The task was to find which of 12 crystals with the rutile structure had a density of 5.23 g/cm³, within 0.20 g/cm³. The density was calculated with LDA in VASP for one candidate at a time.

The following table lists the mean atomic mass, already known for each candidate.

```
candidate  mean atomic mass (u)
HfO2                      70.16
Zr2N                      65.48
VO2                       27.65
CrO2                      28.00
SnO2                      50.24
LuH2                      59.00
MgF2                      20.77
CO2                       14.67
PtS2                      86.40
SnSe2                     92.22
ZnF2                      34.46
PtSe2                    117.67
```

Previous results for crystals with the rutile structure pointed to a higher density in those with a higher mean atomic mass, and this served as the guide for the search.

PtSe2 was taken first, and its density came out at 9.26 g/cm³. Since the value was too high, the next candidate had a lower mean atomic mass. This was LuH2, with a mean atomic mass of 59.00 u, and it gave 8.72 g/cm³. That was too high, so a crystal with a lower mean atomic mass came next: CO2, whose mean atomic mass was 14.67 u. It gave 2.07 g/cm³. From the last two results, a linear estimate pointed to a mean atomic mass of about 35.74 u. Among the remaining candidates, ZnF2 was closest, with 34.46 u, and its result was 5.16 g/cm³. That result matched 5.23 g/cm³ within the tolerance, so the search stopped after four runs.